**Selecting from crystals of space group P4/mmm by density**

The task is to find a crystal with a density of 8.86 g/cm³, within 0.30 g/cm³, among 9 crystals of space group P4/mmm. The density of each candidate is computed separately with MACE-MPA-0 in MACE 0.3.16. The candidates and their known mean atomic masses:

```
candidate   mean atomic mass (u)
Co3Ni                      58.87
LiAlAg2                    62.42
CsNdTi2O6                  46.89
La2HfNiO6                  61.10
Mg2CdSnSe4                 74.45
BaEuTi2O6                  48.10
Mg2TaPt3                  135.80
CoNi2Cu4Pt                 78.20
TaRu                      141.01
```

The choice is guided by a trend seen in earlier results for crystals of space group P4/mmm: a higher mean atomic mass mostly comes with a higher density.

A first calculation, for CoNi2Cu4Pt, yields a density of 10.70 g/cm³.

This result is too high. A crystal with a lower mean atomic mass is tried next. That is Co3Ni, with a mean atomic mass of 58.87 u. It gives 8.94 g/cm³.

This is the required crystal. The search took two runs.